Which of 8 films that contain magnesium had a surface energy of 1.3 J/m², within 0.1 J/m²? We calculated one candidate after another with SevenNet-l3i5 in SevenNet.

From earlier calculations, the candidates had the following values of mean nearest-neighbour distance:

```
candidate         crystal structure    film  mean nearest-neighbour distance (Å)
MgNi(110)                 CsCl type   6.4 Å                                 2.58
MgTiO3(0001)                    R-3   9.4 Å                                 1.87
MgTe(10-10)               NiAs type  10.9 Å                                 2.95
MgTa2O6(001)               P4_2/mnm   4.6 Å                                 1.86
MgZnCd2S2O2(110)               Amm2   5.2 Å                                 2.10
Mg5Te2S3(100)                 I-4m2   6.4 Å                                 2.51
MgGaIn2(110)                  I-4m2   8.8 Å                                 3.08
Mg2SeS(110)                  P4/mmm  10.6 Å                                 2.60
```

We relied on a trend seen earlier for films that contain magnesium, where those with a larger mean nearest-neighbour distance mostly had a lower surface energy.

For the first candidate, MgZnCd2S2O2(110), the surface energy came out as 0.6 J/m².

To bring the value up, we picked MgTa2O6(001), with a smaller mean nearest-neighbour distance of 1.86 Å, and obtained 2.4 J/m².

A linear estimate from the last two results gave a mean nearest-neighbour distance of about 2.01 Å. The closest remaining candidate was MgTiO3(0001) (1.87 Å), which gave 1.6 J/m².

The search ended without a match. Going by the results so far and the rule that guided the search, the wanted crystal should have had a mean nearest-neighbour distance between 1.87 Å and 2.10 Å, but none of the untried candidates fell in that range. The closest result was that of MgTiO3(0001), at 1.6 J/m².